## Share of Sc replaced by Al required for a target lattice parameter a in YSc5N6 (P2/m)

Calculations with PET-MAD-S 1.6, carried out in UPET, were used to determine the share of Sc replaced by Al at which the lattice parameter a of YSc5N6 (P2/m) equals 5.531 Å within 0.004 Å. Calculations are available only at the following settings: 0, 40, 60, 80 and 100 %.

A first calculation at 100 % gives 5.180 Å. A value that is too low at the outermost setting leaves only one direction open. This was the outcome of the first run, and the search continued with 80 %, which gave 5.395 Å. A linear estimate from the last two results places the target near 67 %. The closest setting, 60 %, gives 5.524 Å. The change was in the correct direction but too small, so the search continues to 40 %, which gives 5.534 Å. The search therefore ends, having required four runs in total.